**Screening the shear modulus of crystals of space group P6/mmm**

Which of 13 crystals of space group P6/mmm reaches a shear modulus of 251.69 GPa, to within 9.00 GPa? Candidates are calculated in turn with PBEsol in VASP.

Earlier calculations give the formation energy of each candidate, listed in the table below.

| candidate | formation energy (eV/atom) |
|---|---|
| Hf3AlB8 | -0.78 |
| SrHg2 | -0.57 |
| InNi | -0.22 |
| SrGa2 | -0.52 |
| SrAl2 | -0.20 |
| ZrAl2 | -0.45 |
| LaMg2Al3 | -0.18 |
| SrIn2 | -0.44 |
| WS3 | -0.06 |
| ScHf3B8 | -1.06 |
| LuYCo6B4 | -0.58 |
| RhPb | -0.08 |
| Hf3TiB8 | -1.09 |

Among crystals of space group P6/mmm, a higher formation energy mostly goes with a lower shear modulus, according to earlier results. The search uses this trend to pick the next candidate.

For WS3, the first candidate, the result is 41.60 GPa. Since the result falls short of the target, the next choice is Hf3AlB8, whose formation energy of -0.78 eV/atom is lower. It yields 213.00 GPa. A linear estimate from the last two results places the target near a formation energy of -0.94 eV/atom. The closest remaining candidate is ScHf3B8 (-1.06 eV/atom), which yields 253.69 GPa. The search therefore ends here, with this crystal as the one sought.